Using PBE in VASP 6.6.1, we go through 10 crystals of two elements one by one, looking for a volume per atom of 15.4 Å³ within 0.7 Å³.

The mean atomic mass of each candidate is known beforehand and is shown below.

```
candidate	mean atomic mass (u)
ReBr2 (P4/nmm)	115.34
In3Sb (Immm)	116.55
RbSi2 (CdI2 type)	47.21
Si2As (F-43m)	43.70
GaIn (Cmmm)	92.27
Zn3C (Cu3Au type)	52.04
B6N (P-6m2)	11.27
PtC (wurtzite)	103.55
SiC (I-43d)	20.05
RuSi4 (Cmmm)	42.68
```

Earlier results for crystals of two elements show that those with a higher mean atomic mass mostly have a larger volume per atom, which helps choose where to look next. The first candidate is Si2As, and its volume per atom comes out as 18.5 Å³. The result is too high, so the next mean atomic mass should be lower. SiC has 20.05 u. It gives 10.3 Å³. A straight line through the last two results puts the target at a mean atomic mass of about 34.76 u. Of the candidates left, RuSi4 comes nearest (42.68 u), and it gives 15.7 Å³. That matches the target of 15.4 Å³, and the search ends after three runs.